## Search among crystals of space group P3m1 for a target effective electron mass

The search concerns 10 crystals of space group P3m1, of which one with an effective electron mass of 0.185 mₑ (within 0.030 mₑ) is wanted. Each effective electron mass is calculated separately with AM05 in SIESTA 5.4.2. Relaxation of the structures had been carried out beforehand with PBE.

The band gap of each candidate is known from earlier calculations and is listed below.

| candidate | band gap (eV) |
|---|---|
| Li3LaSeC | 1.642 |
| Y3Al2BN6 | 1.697 |
| Sc3AlGa2N6 | 2.581 |
| K2NaNb3O9 | 2.279 |
| KNa2Nb3O9 | 2.266 |
| Zn3GeO4 | 0.641 |
| AlGaInN3 | 0.867 |
| ScAlInN3 | 0.928 |
| MgZn5O6 | 1.157 |
| MgZn4CdO6 | 0.466 |

For crystals of space group P3m1, a larger band gap has mostly been found together with a larger effective electron mass. The next candidate is chosen on this basis.

The first candidate is Li3LaSeC, for which an effective electron mass of 0.722 mₑ is obtained. The value lies above the target. The next candidate, MgZn4CdO6, has a smaller band gap (0.466 eV) and yields 0.157 mₑ. With this result, the search is concluded. This crystal meets the target.